Suppose we want a crystal with a density of states near the Fermi level of 0.135 states/eV per atom, give or take 0.030 states/eV per atom, among 11 crystals that contain zirconium. We calculate the density of states near the Fermi level of the candidates one by one with LDA, using CP2K 2026.2. The structures themselves come from an earlier relaxation with r2SCAN, not from the method used for the properties.

The table below gives the known mean atomic mass of each candidate.

| candidate | structure | mean atomic mass (u) |
|---|---|---|
| Zr3Al | P6_3/mmc | 75.16 |
| ZrMo3C2N2 | P-3m1 | 53.89 |
| ZrMo3N4 | P-3m1 | 54.39 |
| Zr3Ag | I4/mmm | 95.39 |
| Zr6FeTe2 | P-62m | 95.38 |
| ZrAg | P4/nmm | 99.55 |
| ZrTiC2 | R-3m | 40.78 |
| Zr2Fe | I4/mcm | 79.43 |
| Zr6GeBi2 | P-62m | 115.33 |
| ZrAl3 | I4/mmm | 43.04 |
| Zr3O | R-3c | 72.42 |

To choose among the candidates, we relied on a trend seen in earlier results for crystals that contain zirconium: a higher mean atomic mass mostly goes with a higher density of states near the Fermi level.

The calculation for ZrMo3C2N2, the first candidate, gives 0.387 states/eV per atom. Since we are above the target, we look for a lower mean atomic mass. For ZrTiC2 it is 40.78 u, and the result is 0.156 states/eV per atom. With this result the crystal meets the requirement, and the search stops.